## The minimum direct gap across crystals that contain indium and the search for a chosen value

The question addressed here is which of 14 crystals that contain indium has a minimum direct gap of 1.48 eV, within 0.08 eV. The minimum direct gap is calculated with LDA in FLEUR for one candidate at a time. Structural relaxation had been performed earlier with PBEsol, and the resulting crystal structures were used as they were.

Each candidate's mean atomic mass is available beforehand and is given in the following table.

```
candidate  structure  mean atomic mass (u)
ScIn2N3        P-3m1                  52.8
AlInP2        Pmc2_1                  50.9
InS             Pnnm                  73.4
AlIn2AsP2       P3m1                  65.6
GaIn3AsP3       Pmm2                  72.8
Sc2InN3       I4/mmm                  41.1
AlIn2As2P      I-4m2                  72.9
InAlSb2        P-4m2                  96.3
ScInN2          Pmmn                  46.9
ScInN2         I-42d                  46.9
ScAl2InN4        I-4                  33.7
Al5InSb6        P3m1                  81.7
ScAlIn2N4        R3m                  44.7
AlInAsP          R3m                  61.9
```

For crystals that contain indium, earlier results indicate that a higher mean atomic mass mostly comes with a smaller minimum direct gap. This relation is used to direct the search. For the first candidate, ScInN2 (I-42d), the result is 2.32 eV. The result is too high, so a candidate with a higher mean atomic mass is needed, and AlIn2AsP2, at 65.6 u, gives 0.51 eV. Drawing a straight line through the two most recent results places the target near a mean atomic mass of 55.6 u, so ScIn2N3, the closest of those left at 52.8 u, is calculated next and yields 1.24 eV. The result is too low, so a candidate with a lower mean atomic mass is needed, and AlInP2, at 50.9 u, gives 1.52 eV. The search therefore ends with this crystal, which matches the target of 1.48 eV after four runs.